Which of 12 crystals that contain silicon has a volume per atom of 14.4 Å³, within 0.4 Å³? The volume per atom is calculated with SCAN in VASP 6.6.1, one candidate at a time. The mean atomic mass of each candidate, known beforehand, is listed below.

| candidate | mean atomic mass (u) |
|---|---|
| Ca6AuSiN2 (Fm-3m) | 49.35 |
| Zr2HfNbSi4 (Pm) | 70.77 |
| Zr2HfWSi4 (Pm) | 82.14 |
| SiSnC2 (P-4m2) | 42.70 |
| KAlSiO4 (P6_3) | 22.59 |
| CoPt3Si8 (R-3m) | 72.40 |
| SiGe (Pmc2_1) | 50.36 |
| Si6GeSn5 (Cm) | 69.56 |
| Si4GeC3 (P-43m) | 27.63 |
| BaAlSiH (P3m1) | 48.35 |
| CoNi2RuSi8 (Cmmm) | 41.84 |
| VCo2NiSi2 (P2_1/m) | 47.28 |

The mean atomic mass serves as a guide here, since earlier results for crystals that contain silicon show that a higher mean atomic mass mostly comes with a larger volume per atom.

1. The first candidate is Zr2HfWSi4, with a volume per atom of 16.3 Å³.
2. The result is above the target. We move to a lower mean atomic mass and take CoPt3Si8 (72.40 u), which gives 14.8 Å³.

This is the crystal that was looked for. Total: two runs.